# Looking among crystals of space group Imm2 that contain oxygen for one with the wanted band gap

We want to find, among 12 crystals of space group Imm2 that contain oxygen, one with a band gap of 2.010 eV, give or take 0.200 eV. I calculate the band gap with r2SCAN in the unnamed code for one candidate after the other. For reference, these are the formation energies of the candidates, known from earlier calculations:

| candidate | formation energy (eV/atom) |
|---|---|
| Ba3In2Se3O3 | −1.820 |
| KYPdO3 | −2.079 |
| SrHfAl2O6 | −3.334 |
| Hf2SiSnO8 | −2.939 |
| HfNb3O8 | −2.998 |
| KCuSbO3 | −0.942 |
| BaSrHf2O6 | −3.641 |
| MgZn4O5 | −1.869 |
| MgZn4S3O2 | −1.354 |
| ZnSiO3 | −2.288 |
| ScGa2InO6 | −2.454 |
| Mg2Zn3O5 | −2.113 |

For crystals of space group Imm2 that contain oxygen, earlier results suggest that the formation energy and the band gap mostly move in opposite directions: a higher formation energy tends to mean a smaller band gap. I chose the candidates with this in mind.

First came ZnSiO3. Its band gap came out at 3.257 eV.

Since the result is above the target, I moved to a higher formation energy and took Ba3In2Se3O3 (−1.820 eV/atom), which gave 0.786 eV.

The linear estimate from the last two results is a formation energy of about −2.052 eV/atom. The remaining candidate nearest to that is KYPdO3, at −2.079 eV/atom, and it gave 1.125 eV.

Since the result is below the target, I moved to a lower formation energy and took Mg2Zn3O5 (−2.113 eV/atom), which gave 2.126 eV.

Since that is close enough to 2.010 eV, this crystal is the one the search was meant to find, and the search ends after four runs.